This search covers 9 crystals of space group Amm2. The goal is a bulk modulus of 67.63 GPa within 5.00 GPa, and we calculate candidates one at a time using PBEsol in VASP 6.6.1. Below is the mean nearest-neighbour distance of each candidate, as found in earlier calculations.

| candidate | mean nearest-neighbour distance (Å) |
|---|---|
| Al2In2SbAs2P | 2.5041 |
| HfPN3 | 1.7286 |
| TiPN3 | 1.6992 |
| NbInPb2O6 | 2.0330 |
| MgZn2CdS4 | 2.3615 |
| ZrPN3 | 1.7345 |
| Ga4SbAs3 | 2.4747 |
| RuWO5 | 1.8800 |
| MgTa2O6 | 1.8739 |

Earlier results for crystals of space group Amm2 show that those with a larger mean nearest-neighbour distance mostly have a lower bulk modulus, which helps choose where to look next. To start, we calculate TiPN3 and get 183.97 GPa. The value lies above the target, and Ga4SbAs3, whose mean nearest-neighbour distance of 2.4747 Å is larger, is tried next. The result is 63.73 GPa. This crystal meets the requirement, which finishes the search after two runs.